Target: a minimum direct gap of 3.71 eV for SiC (wurtzite), with a tolerance of 0.03 eV. We vary the thickness of a hydrogen-capped film with (10-10) faces and calculate each case with optB88-vdW in CP2K. Structure relaxation was done first, with PBE, and the values here build on those structures. Any run has to use one of 5.4, 8, 10.7 and 13.4 Å. Settings in between are not available.

Run one, at 13.4 Å: 3.14 eV.

The first run used a setting at the end of the range. Its result was too low. Only settings on one side remain. The next run uses 10.7 Å. It gives 3.22 eV.

That step went the right way but not far enough, so we go on to 8 Å. It gives 3.37 eV.

We moved toward the target but not far enough. The next run, at 5.4 Å, gives 3.72 eV.

That is within the tolerance, so the search stops here.